At which biaxial strain in its plane does the film height of Sb2TeSe2 (single layer) come to 6.887 Å, within 0.020 Å? I answered this with PBE calculations in GPAW. Runs can be done at 0, +1.5, +3 and +4.5 % and at no other setting.

I began with a run at +4.5 % and got 6.681 Å.

The first run, made at the limit of the available settings, produced a value that was too low. All remaining candidates therefore lay on one side of it, and of these I took +1.5 %, which gave 6.890 Å.

Since this lies within the tolerance, no further runs were needed. The search took two runs in total.